Finding a crystal of chosen transverse speed of sound among crystals that contain antimony

Among 13 crystals that contain antimony, the task is to find a crystal whose transverse speed of sound is 2.33 km/s to within 0.04 km/s. The transverse speed of sound is calculated with PET-OMat-S, in UPET 0.3.1, candidate by candidate.

The mean atomic mass of each candidate is already known and is listed below.

| candidate | structure | mean atomic mass (u) |
|---|---|---|
| La4BiSb3 | Pm-3m | 141 |
| AlGa2InSb4 | Cm | 96 |
| AlGa2Sb2P | I-4m2 | 73 |
| Al3In3Sb2AsP3 | Pmm2 | 70 |
| Ga4InSb2As3 | Imm2 | 86 |
| BaMg2PbSb | Pmm2 | 103 |
| ScSb | rock salt | 83 |
| Ca3Ag3SbP2 | P-6 | 70 |
| MgSiSbAs | P-4 | 62 |
| NaSbSeS | R3m | 64 |
| VRuSb | half-Heusler | 91 |
| AuSn2Sb | P-3m1 | 139 |
| Al5GaSb3As3 | P3m1 | 66 |

In crystals that contain antimony, as earlier results show, a lower transverse speed of sound mostly accompanies a higher mean atomic mass. The search uses this as a guide.

1. Candidate one is Al3In3Sb2AsP3: 2.57 km/s.
2. Above target. Next is ScSb, whose mean atomic mass is higher, at 83 u. It returns 2.42 km/s.
3. Drawing a straight line through the last two points gives a mean atomic mass of roughly 91 u. Nearest among the rest is VRuSb (91 u), yielding 2.15 km/s.
4. A straight line through the last two results puts the target at a mean atomic mass of about 86 u. Of those left, Ga4InSb2As3 comes nearest (86 u) and gives 2.35 km/s.

The search ends with this crystal, which meets the target after four runs.